Exercise: setting the ionisation energy of ZrHf2S6 (single layer) by changing the share of S replaced by Se

In this exercise, we look for the share of S replaced by Se at which ZrHf2S6 (single layer) has an ionisation energy of 5.908 eV, to within 0.060 eV. The calculations use PBE in SIESTA. The atomic positions and cell shapes were relaxed with PBEsol first. In this exercise, calculations are limited to 0, 16.7, 58.3, 91.7 and 100 %.

We start at 58.3 % and get 5.762 eV.
The result is too low, but a single run cannot tell us which way to move. A second run at 100 % gives 5.476 eV.
A linear estimate based on the last two runs points to about 37.0 %. We take the nearest available setting, 16.7 %, which gives 6.083 eV.
The search ends without a match. The target of 5.908 eV lies between the results for 16.7 % and 58.3 %, which are neighbours among the available settings, and both miss the tolerance. Of the two, 58.3 % comes closest with 5.762 eV. Drawing a straight line between them puts the target at about 39.4 %.